The Debye temperature of 14 crystals of space group P3m1 is to be calculated with PET-MAD-S 1.6 in UPET 0.3.1, one candidate at a time, until one meets 458 K within 20 K. For each candidate, the mean nearest-neighbour distance has already been calculated, and these values are collected in the following table.

<table>
<tr><th>candidate</th><th>mean nearest-neighbour distance (Å)</th></tr>
<tr><td>Y3ScIn4B4N12</td><td>1.8786</td></tr>
<tr><td>LuCuHgAs2</td><td>2.6085</td></tr>
<tr><td>Mg4TeS3</td><td>2.4873</td></tr>
<tr><td>Nb5MoP3C3</td><td>2.3077</td></tr>
<tr><td>Si3Ge2Sn</td><td>2.4297</td></tr>
<tr><td>InB3N4</td><td>1.6028</td></tr>
<tr><td>Ti2MoCN2</td><td>2.1051</td></tr>
<tr><td>CdCuS2</td><td>2.3535</td></tr>
<tr><td>Al3GaSb2As2</td><td>2.5198</td></tr>
<tr><td>ZrTa2SiC4</td><td>2.0077</td></tr>
<tr><td>Ge5PbC6</td><td>1.9948</td></tr>
<tr><td>HfTiPC</td><td>2.3131</td></tr>
<tr><td>Al3Ga3AsN5</td><td>1.9510</td></tr>
<tr><td>VW2CN2</td><td>2.1407</td></tr>
</table>

Since earlier results for crystals of space group P3m1 show a larger mean nearest-neighbour distance mostly accompanying a lower Debye temperature, the search among them relied on this tendency.

We begin with Si3Ge2Sn, which gives 360 K. To raise the result, we choose a crystal with a smaller mean nearest-neighbour distance, Nb5MoP3C3 at 2.3077 Å, which gives 549 K. From the last two results, a linear estimate suggests a mean nearest-neighbour distance of about 2.3664 Å. Among the remaining crystals, CdCuS2 (2.3535 Å) lies nearest and gives 235 K. The result is below the target, so HfTiPC, with a smaller mean nearest-neighbour distance of 2.3131 Å, is calculated next and gives 451 K. This is the crystal that was sought, and the search ends here.